This section looks for the pressure that brings the density of states near the Fermi level of Ta (bcc) to 1.239 states/eV per atom within 0.004 states/eV per atom. Each run is an r2SCAN calculation in GPAW 26.7.0. You can pick from 0, 4, 8, 12 and 16 GPa, and no other settings are possible for the runs.

Our starting point is 0 GPa, with a result of 1.263 states/eV per atom. The first run used the setting at one end of the range, and its result was already too high. That leaves only the settings on one side, so the next run uses 4 GPa, which gives 1.238 states/eV per atom. That falls within the tolerance, so the search is finished. Between the runs, an interpolation puts exactly 1.239 states/eV per atom at roughly 3.84 GPa.